**How I found the biaxial strain in the (0001) plane for a chosen density in Mn3Sn (P6_3/mmc)**

Here the goal is a density of 9.00 g/cm³ for Mn3Sn (P6_3/mmc), to within 0.02 g/cm³, by adjusting the biaxial strain in the (0001) plane. I did the calculations with PET-OMat-S in UPET. The only settings I can do runs at are -0.8, 0, +0.8 and +1.6 %.

My first run was at +1.6 %, which gives 8.77 g/cm³.

The result so far is too low, and stretching a crystal usually lowers its density. That points to 0 %, and the run there gave 8.99 g/cm³. Since this is within the tolerance, I ended the search here.